**Screening crystals of space group R3m that contain sulfur for a target formation energy**

Aim: a crystal among 12 crystals of space group R3m that contain sulfur with a formation energy of −1.3451 eV/atom, within 0.0500 eV/atom. Method: PET-OMAD-S in UPET, one candidate at a time. The candidates and their known mean atomic masses:

| candidate | mean atomic mass (u) |
|---|---|
| AgBS2 | 46 |
| Cd3GeS4 | 67 |
| BeHg3SeS3 | 98 |
| Be3CdSe3S | 51 |
| Mg4CdS5 | 37 |
| ZnHg2PbS4 | 100 |
| Zn5SeS4 | 53 |
| Hg4Te2SeS | 146 |
| Pb4TeSeS2 | 137 |
| Mg5SeS4 | 33 |
| MgHgS2 | 72 |
| Mg4Te2SeS | 58 |

In earlier results for crystals of space group R3m that contain sulfur, the ones with a higher mean atomic mass have mostly shown a higher formation energy. This guides which candidate I try next. I begin with AgBS2 and obtain a formation energy of −0.0134 eV/atom. Since the result exceeds the target, I choose Mg5SeS4, with a lower mean atomic mass of 33 u. It yields −1.3731 eV/atom. That matches the target of −1.3451 eV/atom within the tolerance, and I stop after two runs.